## Tuning the mean nearest-neighbour distance of CeO2 (fluorite) by pressure

The question is which pressure brings the mean nearest-neighbour distance of CeO2 (fluorite) to 2.3319 Å, with a tolerance of 0.0020 Å. It is answered with PBEsol calculations in CP2K 2026.2. The available settings are limited to 0, 2.5, 5 and 10 GPa.

The search begins at 0 GPa, which gives 2.3459 Å. The value so far is too high. Since pressure usually brings the atoms closer together, the next setting is 5 GPa, which gives 2.3268 Å. A straight line through the last two runs reaches the target at about 3.7 GPa. The nearest available setting is 2.5 GPa, which gives 2.3361 Å. The search ends without a setting inside the tolerance. Of the two neighbours 2.5 GPa and 5 GPa, which bracket 2.3319 Å, the closer result comes from 2.5 GPa, with 2.3361 Å. Interpolating linearly between them gives about 3.6 GPa.